We search 16 crystals of space group P-43m for one whose volume per atom equals 30.82 Å³ within 0.70 Å³. Each candidate in turn gets a calculation with PBE in VASP.

The following table shows the mean atomic mass, known in advance for every candidate.

```
candidate  mean atomic mass (u)
AgRh4                    103.90
In4SbAs3                 100.73
Si7N                      26.33
SnP4                      48.52
SiBr5                     71.27
Mg4Ti3N4                  26.99
Ga4BAs3                   64.31
Zr4Si3                    64.16
B4C3                      11.32
In3BAs4                   81.87
Ga3BAs4                   64.96
IrB3P4                    43.57
Ga4AsP3                   55.84
Al3BAs4                   48.93
Mg4Se                     35.24
Ge7I                      79.41
```

The choice follows a trend from earlier results for crystals of space group P-43m: those with a higher mean atomic mass mostly have a larger volume per atom.

A first calculation for In3BAs4 yields 24.96 Å³. The value falls short, so the search moves to a higher mean atomic mass. In4SbAs3, at 100.73 u, returns 31.29 Å³. With this result, the search has found the crystal it needs.